### Finding the thickness of a hydrogen-capped film with (10-10) faces that gives SiC (wurtzite) a desired ionisation energy

For SiC (wurtzite), we searched for the thickness of a hydrogen-capped film with (10-10) faces that brings the ionisation energy to 5.120 eV, allowing a deviation of 0.006 eV, using LDA as implemented in Quantum ESPRESSO. Structural relaxation was carried out separately, with PBEsol, ahead of these calculations. Runs are available at 5.3, 8, 10.7 and 13.3 Å and at no other settings.

Our first calculation was done at 8 Å. It yields 5.154 eV. The value lies above the target. With only one point we cannot tell the direction, so we tried 10.7 Å next and obtained 5.122 eV. That result lies within the tolerance, and no further runs were needed. The search took two runs in total.